The task is to find the biaxial strain in the (001) plane that gives AuPdSn8 (C222) a mean nearest-neighbour distance of 2.798 Å within 0.001 Å. Each run is a PET-OMAD-S calculation in UPET 0.3.1. Only -2, -1, 0, +1 and +2 % are available as settings for the runs.

Starting at 0 %, the result is 2.793 Å. So far the value is too low. The next setting follows from the fact that stretching a crystal usually moves its atoms apart, which points to +2 %. Its result is 2.804 Å. A straight line through the last two runs reaches the target at about +0.9 %. The nearest available setting is +1 %, which gives 2.798 Å. That is within the tolerance, so the search stops here.